# Search among films that contain selenium for a crystal with a given electron affinity

Candidates from 17 films that contain selenium are calculated one by one with HSE06@PBE in GPAW until one has an electron affinity of 2.8 eV within 0.1 eV. Prior to these calculations, the structures were relaxed with r2SCAN.

Earlier calculations give the following values of band gap for the candidates.

\begin{tabular}{lrrr}
\hline
candidate & crystal structure & film & band gap (eV) \\
\hline
MgHgTeSe(11-20) & R3m & 8.9 Å & 2.152 \\
MgCd2Te2Se(11-20) & P3m1 & 4.5 Å & 3.031 \\
Zn2BeSeS2(11-20) & P3m1 & 3.7 Å & 4.300 \\
Ca2TeSe(11-20) & R3m & 7.1 Å & 3.017 \\
MgCdSeS(11-20) & P3m1 & 6.3 Å & 3.311 \\
Zn3Te2Se(11-20) & P3m1 & 4.3 Å & 3.263 \\
ZrSeS(110) & Imma & 5.3 Å & 2.179 \\
Pb4TeSeS2(100) & C2/m & 21.1 Å & 1.043 \\
Zn2CdSeS2(100) & I-4m2 & 7.9 Å & 2.814 \\
GeSnSe2(110) & Cmc2\_1 & 4.2 Å & 1.769 \\
SnPbTeSe(11-20) & R3m & 6.6 Å & 0.853 \\
AlInTl2Se4(100) & I-42m & 8.0 Å & 1.650 \\
Cd3TeSeS(100) & Imm2 & 4.4 Å & 2.374 \\
Tl3AsSe2S(010) & Cm & 14.4 Å & 1.609 \\
MgHgSe2(11-20) & R3m & 8.6 Å & 2.173 \\
Ca3SeS2(11-20) & P-6m2 & 6.0 Å & 2.699 \\
ZnCdTeSe(11-20) & R3m & 8.6 Å & 2.244 \\
\hline
\end{tabular}

Earlier results for films that contain selenium show that those with a larger band gap mostly have a smaller electron affinity, which guides the choice.

First, GeSnSe2(110) is calculated, giving 4.0 eV.

The value exceeds the target, so Zn3Te2Se(11-20), with a larger band gap of 3.263 eV, comes next and gives 2.8 eV.

It is thus the crystal sought, identified after two runs.